Search among crystals with the rock-salt structure that contain antimony for a target density of states near the Fermi level

The aim is to identify which of 8 crystals with the rock-salt structure that contain antimony has a density of states near the Fermi level of 0.152 states/eV per atom within 0.020 states/eV per atom. Candidates are calculated one after another with r2SCAN in GPAW. Earlier calculations provide the mean nearest-neighbour distance for each candidate. These values are collected below.

```
candidate,mean nearest-neighbour distance (Å)
YSb,3.1024
LaSb,3.2798
InSb,3.0350
SnSb,3.0639
AlSb,2.8647
PtSb,2.7513
NiSb,2.6096
TiSb,2.7906
```

For crystals with the rock-salt structure that contain antimony, it is known from earlier results that a larger mean nearest-neighbour distance is mostly accompanied by a lower density of states near the Fermi level. This trend is used to select the next candidate. For SnSb, the first candidate, the calculated density of states near the Fermi level is 0.380 states/eV per atom. The last result exceeds the target. A candidate with a larger mean nearest-neighbour distance is therefore calculated: LaSb (3.2798 Å), which yields 0.073 states/eV per atom. A smaller mean nearest-neighbour distance is sought in the next candidate because the last result lies below the target. This leads to YSb, with 3.1024 Å, which gives 0.110 states/eV per atom. The search was concluded without a match after three runs. Based on the results obtained and the rule used to guide the search, the sought crystal is expected to have a mean nearest-neighbour distance between 3.0639 Å and 3.1024 Å, but none of the untried candidates falls within this range. The closest result was obtained for YSb, with 0.110 states/eV per atom.